Our aim was to locate the biaxial strain in the (0001) plane at which PdS (NiAs type) has a density of 7.20 g/cm³, allowing a deviation of 0.01 g/cm³, and we did this through a series of r2SCAN calculations in VASP. Our runs are restricted to -2, -1, 0, +1 and +2 %, which means any answer must come from among these points.

We began at 0 % and obtained 7.07 g/cm³.

The value obtained so far was too low, and since stretching a crystal usually lowers its density, the search moved to -2 %, which gave 7.20 g/cm³. That is close enough to the target of 7.20 g/cm³, and no further runs were needed.